## Finding a crystal with a set effective electron mass among crystals of space group I2_12_12_1 that contain sulfur

Which of 12 crystals of space group I2_12_12_1 that contain sulfur has an effective electron mass of 0.102 mₑ, within 0.020 mₑ? The search answers this by calculating one candidate at a time with PBEsol in VASP.

The minimum direct gap of each candidate is known from earlier calculations. The table lists these values.

```
candidate,minimum direct gap (eV)
SnSeS,1.352
AlCuTeS,0.715
GaAgSeS,0.637
GeSeS,1.755
NaInTeS,1.555
AlAuSeS,0.610
TiSeS,1.427
Cd2SeS,0.704
AlAgSeS,1.482
AlAgTeS,1.058
GaAgTeS,0.511
ScAgTeS,1.316
```

Within crystals of space group I2_12_12_1 that contain sulfur, the effective electron mass is mostly larger where the minimum direct gap is larger. This rule from earlier results directs the search. The first run is for AlAgTeS. It gives 0.170 mₑ. The value is above the target. The next candidate should have a smaller minimum direct gap. AlCuTeS has 0.715 eV, and it gives 0.185 mₑ. AlCuTeS does not follow the rule of thumb. Its result lies further from the target. Clearly the minimum direct gap is not the whole story, and the search continues. A crystal with a smaller minimum direct gap is required, as the last value is too high. AlAuSeS, whose minimum direct gap is 0.610 eV, yields 0.116 mₑ. At 0.116 mₑ, AlAuSeS is within the tolerance. The search stops here.